The aim is an elastic constant C11 of 186 GPa, within 10 GPa, among 10 crystals of three elements. Each candidate gets its own MACE-MPA-0 calculation in MACE. The table below collects the mean nearest-neighbour distance of each candidate, known from previous calculations.

```json
[
  {"candidate": "Sc2Se2S (P-6m2)", "mean nearest-neighbour distance (Å)": 2.633},
  {"candidate": "CoRuSn4 (P4/mmm)", "mean nearest-neighbour distance (Å)": 2.693},
  {"candidate": "Zr5Hf3N8 (P3m1)", "mean nearest-neighbour distance (Å)": 2.283},
  {"candidate": "CaZrP2 (R-3m)", "mean nearest-neighbour distance (Å)": 2.727},
  {"candidate": "CoNi2Cu2 (R3m)", "mean nearest-neighbour distance (Å)": 2.492},
  {"candidate": "Zr2VN (P6_3/mmc)", "mean nearest-neighbour distance (Å)": 2.423},
  {"candidate": "Ga4InN5 (R-3m)", "mean nearest-neighbour distance (Å)": 2.158},
  {"candidate": "FeCo2Ni (P3m1)", "mean nearest-neighbour distance (Å)": 2.488},
  {"candidate": "Fe2NiPd (P4/mmm)", "mean nearest-neighbour distance (Å)": 2.607},
  {"candidate": "Y3AlN4 (R-3m)", "mean nearest-neighbour distance (Å)": 2.341}
]
```

Within crystals of three elements, earlier results mostly pair a larger mean nearest-neighbour distance with a lower elastic constant C11. The selection follows this.

Sc2Se2S is calculated first and gives 96 GPa.

The result lies below the target, so the search moves to a smaller mean nearest-neighbour distance. CoNi2Cu2, at 2.492 Å, gives 300 GPa.

The linear estimate from the last two results is a mean nearest-neighbour distance of about 2.571 Å. Of the crystals left, Fe2NiPd, at 2.607 Å, is nearest, and it gives 193 GPa.

That matches the target within tolerance, and the search ends with this crystal.